This search seeks the biaxial strain in the (0001) plane at which the volume per atom of Si3SnO8 (P3) equals 18.1 Å³ within 0.1 Å³, computed with PET-OMAD-S in UPET. The accessible settings are restricted to -3, -1.5, 0, +1.5 and +3 %.

Starting at 0 % gives 17.6 Å³. Because stretching a crystal usually gives it more volume, a value that is too low points to +1.5 %. It gives 18.1 Å³. This is within tolerance, and the search ends.